One candidate at a time, WC calculations in GPAW give the band gap of 10 crystals of space group R3m that contain oxygen, until one reaches 2.404 eV within 0.200 eV. The geometries come from an earlier relaxation with PBEsol.

The mean atomic mass of each candidate is already known and listed below.

```json
[
  {"candidate": "CoPdSeO", "mean atomic mass (u)": 65.1},
  {"candidate": "CoO", "mean atomic mass (u)": 37.5},
  {"candidate": "PbTiO3", "mean atomic mass (u)": 60.6},
  {"candidate": "AlGaO3", "mean atomic mass (u)": 28.9},
  {"candidate": "CaTiO2F2", "mean atomic mass (u)": 26.3},
  {"candidate": "CaHfO2F2", "mean atomic mass (u)": 48.1},
  {"candidate": "CaZrO2F2", "mean atomic mass (u)": 33.5},
  {"candidate": "MgGa3InCdO8", "mean atomic mass (u)": 42.0},
  {"candidate": "MgScGa3CdO8", "mean atomic mass (u)": 37.1},
  {"candidate": "LaYCO", "mean atomic mass (u)": 64.0}
]
```

For crystals of space group R3m that contain oxygen, previous calculations show a trend: as the mean atomic mass rises, the band gap mostly falls. A higher mean atomic mass therefore suggests a smaller band gap.

The first candidate is LaYCO, with a band gap of 0.000 eV. The last value is too low. A lower mean atomic mass points to MgGa3InCdO8, at 42.0 u, which gives 1.903 eV. A straight line through the last two results puts the target at a mean atomic mass of about 36.2 u. Of the remaining candidates, MgScGa3CdO8 comes nearest, with 37.1 u, and it gives 2.389 eV. The search stops here, since this crystal meets the requirement. It took three runs.